We are given 9 crystals of three elements and need one with a density of states near the Fermi level of 0.37 states/eV per atom, to within 0.02 states/eV per atom. Candidates are calculated one by one using MS2 in VASP. Structural relaxation was not part of these runs: it had been done before with PBE+D3(BJ).

The candidates, with their known mean atomic mass, are:

| candidate | structure | mean atomic mass (u) |
|---|---|---|
| NbPtS4 | C2/m | 69.4 |
| VBiSe4 | P-6m2 | 96.0 |
| TiMoS4 | P2/m | 45.3 |
| AlAuH4 | Cmmm | 38.0 |
| GaAuH4 | Cmmm | 45.1 |
| Sn2Se3S | P3m1 | 84.4 |
| NiPdTe4 | P2/m | 112.6 |
| ScAuH4 | Cmmm | 41.0 |
| InAuH4 | Cmmm | 52.6 |

To guide the choice, we use a trend from earlier results for crystals of three elements: those with a higher mean atomic mass mostly have a higher density of states near the Fermi level. For NiPdTe4, the first candidate, the result is 0.47 states/eV per atom. To bring the value down, VBiSe4 is calculated (mean atomic mass 96.0 u, lower): 0.45 states/eV per atom. To bring the result down, the search picks a crystal with a lower mean atomic mass: Sn2Se3S (84.4 u). It gives 0.36 states/eV per atom. This is the crystal we were looking for, so the search ends.